# Screening crystals that contain oxygen for a target density

Among 13 crystals that contain oxygen, we look for a density of 3.51 g/cm³, within 0.20 g/cm³, and run vdW-DF-cx in SIESTA 5.4.2 on one candidate at a time.

Each candidate comes with a known mean atomic mass, listed below.

\begin{tabular}{lrr}
\hline
candidate & structure & mean atomic mass (u) \\
\hline
AlAgO2 & P4/mmm & 41.7 \\
WMoO6 & Amm2 & 47.0 \\
LiNbO3 & C2/m & 29.6 \\
HfSiO4 & Pmma & 45.1 \\
HfTiO4 & I4\_1md & 48.4 \\
Ba3ZrSn2O9 & P4/mmm & 59.0 \\
SrNb2PbO6 & P4/mmm & 57.7 \\
MgO & rock salt & 20.2 \\
ZrTiPb2O6 & R3m & 64.9 \\
LaYAg2W4O16 & C2 & 59.8 \\
AlCuO2 & R-3m & 30.6 \\
LaYAl2O6 & R32 & 37.8 \\
LaGaO3 & R-3c & 51.3 \\
\hline
\end{tabular}

The search draws on earlier results for crystals that contain oxygen, in which the density is mostly higher where the mean atomic mass is higher. The search starts with LaGaO3 and yields 7.15 g/cm³. Since the value lies above the target, we choose a lower mean atomic mass and calculate MgO (20.2 u), which gives 3.47 g/cm³. With this result the search finds its crystal and stops after two runs.